The aim of this search is to identify, among 15 crystals that contain gallium, one whose transverse speed of sound equals 2.38 km/s to within 0.08 km/s. Each candidate was calculated individually with SIESTA 5.4.2 at the PBE+D3 level. The volume per atom of each candidate, as known from earlier calculations, is listed in the table below.

| candidate | structure | volume per atom (Å³) |
|---|---|---|
| GaAs | zinc blende | 23.82 |
| Ga3SbAs2 | I-4m2 | 25.64 |
| LiGaTe2 | I-42d | 29.98 |
| AlGaSbP | P3m1 | 25.03 |
| GaP | zinc blende | 20.81 |
| Ga2CdSe4 | I-4 | 26.12 |
| AlGaSbAs | P3m1 | 26.58 |
| GaN | wurtzite | 11.70 |
| GaSb | zinc blende | 29.84 |
| AlGa2InO6 | R3 | 10.38 |
| Ga2AsP | P-4m2 | 22.18 |
| Ga2CdS4 | I-4 | 22.71 |
| Ga2CdTe4 | I-4 | 32.52 |
| GaInP2 | P-4m2 | 23.52 |
| Ga4As3P | P-43m | 22.88 |

For crystals that contain gallium, earlier calculations indicate that the transverse speed of sound is mostly lower where the volume per atom is larger. This relation informed the order in which candidates were examined.

1. The first calculation, for LiGaTe2, yields a transverse speed of sound of 1.84 km/s.
2. The result is under the target, so we moved to Ga3SbAs2, a crystal with a smaller volume per atom (25.64 Å³). Its value is 2.63 km/s.
3. A straight line through the last two results puts the target at a volume per atom of about 27.01 Å³. Of the remaining candidates, AlGaSbAs comes closest (26.58 Å³), and it gives 2.72 km/s.
4. The result for AlGaSbAs moved away from the target, contrary to the rule of thumb, so the volume per atom is evidently not the only factor. Being above the target, this result points to a larger volume per atom. GaSb, with 29.84 Å³, was therefore calculated next and gives 2.37 km/s.

This crystal is therefore the one sought, and the search ends here.